### Setting the thickness of a film with (100) faces to get the target density of states near the Fermi level for TiCu (P4/nmm)

I wanted to find the thickness of a film with (100) faces at which TiCu (P4/nmm) has a density of states near the Fermi level of 1.104 states/eV per atom (tolerance 0.010 states/eV per atom), so I ran FLEUR with PBE at several settings. The settings available to me are 4.7, 6.3, 7.8 and 9.4 Å, and nothing in between.

At 4.7 Å, the first result was 1.142 states/eV per atom. The value from my first run was too high, and that run had used the last setting available in that direction. That left one side only, so I tried 6.3 Å and got 1.098 states/eV per atom. That falls within the tolerance, so I did not need further runs. It took two runs in all.